### A target effective electron mass among crystals of four elements

Aim: among 9 crystals of four elements, find one with an effective electron mass of 0.153 mₑ, within 0.010 mₑ. Candidates are calculated one by one with AM05 in SIESTA 5.4.2. Earlier calculations already provide the band gaps of the candidates, shown here:

<table>
<tr><th>candidate</th><th>structure</th><th>band gap (eV)</th></tr>
<tr><td>Al2Ga4P3N3</td><td>C222</td><td>1.0</td></tr>
<tr><td>AlGa3SbAs3</td><td>Cm</td><td>0.4</td></tr>
<tr><td>Mg2Zn5CdO8</td><td>Pm</td><td>0.9</td></tr>
<tr><td>KMgScN2</td><td>P-4m2</td><td>1.6</td></tr>
<tr><td>SrTl2PbI6</td><td>C2/m</td><td>2.3</td></tr>
<tr><td>KCaIBr2</td><td>Pmma</td><td>3.6</td></tr>
<tr><td>Ag4SiGeS6</td><td>P1</td><td>0.7</td></tr>
<tr><td>Al6GaAs6N</td><td>Cm</td><td>0.6</td></tr>
<tr><td>ScAlBi2O6</td><td>P-6m2</td><td>1.2</td></tr>
</table>

Earlier results for crystals of four elements show that a larger band gap mostly goes with a larger effective electron mass, which guides the choice.

First up is Al6GaAs6N, at 0.109 mₑ. To go up, the next choice is Al2Ga4P3N3, whose band gap of 1.0 eV is larger. It gives 0.154 mₑ. That matches the target of 0.153 mₑ, so this is the crystal sought, found after two runs.